Problem: which of 11 crystals that contain antimony has a minimum direct gap of 0.250 eV, within 0.040 eV? The minimum direct gap is calculated with PBE in CP2K, one candidate at a time. The crystal structures had been relaxed with rev-vdW-DF2 beforehand.

The candidates, with their known mean atomic mass:

```
candidate   structure  mean atomic mass (u)
YGe2SbTe5        P3m1                110.44
Ge2Sb2Te5       P-3m1                114.09
TaPb2SbO6        Pmm2                 81.31
SnBiSbTe4         R3m                137.12
NbSn2SbO6        Pmm2                 54.81
ScGe2SbTe5       P3m1                105.55
GeSb2Se4          R3m                 90.29
AgSbNCl           R3m                 69.77
Ge2BiSbS5        P3m1                 70.70
NbPb2SbO6        Pmm2                 72.51
BiSbS3           P3m1                 85.38
```

For crystals that contain antimony, earlier results indicate that the minimum direct gap is mostly smaller where the mean atomic mass is higher. The choice of candidates follows this trend. YGe2SbTe5 is calculated first and gives 0.548 eV. To lower the result, SnBiSbTe4 is taken next, with a higher mean atomic mass of 137.12 u. It gives 0.211 eV. This is the crystal that was looked for. The search took two runs.